One of 11 crystals with the wurtzite structure is wanted whose effective electron mass is 0.405 mₑ within 0.010 mₑ. The effective electron mass comes from LDA runs in VASP 6.6.1, one crystal per run.

The minimum direct gap of each candidate is known from earlier calculations:

\begin{tabular}{lr}
\hline
candidate & minimum direct gap (eV) \\
\hline
AlSb & 0.97 \\
CuH & 1.42 \\
BP & 2.73 \\
AlN & 4.37 \\
CdSe & 0.47 \\
AlP & 2.34 \\
AlAs & 1.72 \\
GaAs & 0.52 \\
BAs & 2.28 \\
ZnO & 0.79 \\
GaN & 2.11 \\
\hline
\end{tabular}

Earlier results for crystals with the wurtzite structure show that those with a larger minimum direct gap mostly have a larger effective electron mass. This guides the choice of candidates.

First run: CuH, giving 0.436 mₑ. Too high, so next comes a crystal with a smaller minimum direct gap: ZnO, at 0.79 eV. It gives 0.148 mₑ. The value falls short of the target, so the next candidate has a larger minimum direct gap. AlSb, at 0.97 eV, gives 0.149 mₑ. After three runs, the search ends without a match. The results so far and the search rule place the wanted minimum direct gap between 0.97 eV and 1.42 eV, but none of the untried candidates falls in that range. The closest result was that of CuH, at 0.436 mₑ.